I looked for the pressure at which the minimum direct gap of Mg2Zn3O5 (R3m) hits 1.42 eV (tolerance 0.01 eV), using PBE in VASP. Runs are only available at 0, 2, 4, 6 and 8 GPa.

I started at 0 GPa and got 1.31 eV.

4 GPa comes next, because the first run sat at the limit of the settings and fell short, leaving only one side. It gives 1.37 eV.

A linear estimate from the last two runs points to about 7.3 GPa, so I ran the nearest setting, 8 GPa: 1.42 eV.

That is within the tolerance, so the search stops here.

Full list of runs, in the order in which they were done:

\begin{tabular}{lr}
\hline
pressure (GPa) & minimum direct gap (eV) \\
\hline
0 & 1.31 \\
4 & 1.37 \\
8 & 1.42 \\
\hline
\end{tabular}